The aim is to find the pressure that brings the lattice parameter a of TiNbAlRu (F-43m) to 6.1731 Å within 0.0050 Å. We calculate this with PBEsol in VASP. We compute this quantity only at 0, 2.5, 5, 7.5 and 10 GPa.

The search begins at 0 GPa, which yields 6.2759 Å. The value so far is too high. Since pressure usually shortens the lattice parameters, the next run uses 5 GPa, which gives 6.2220 Å. A linear estimate from the last two runs puts the target near 9.5 GPa, so we run at 10 GPa, the closest available setting, and obtain 6.1736 Å. This run satisfies the tolerance and completes the search.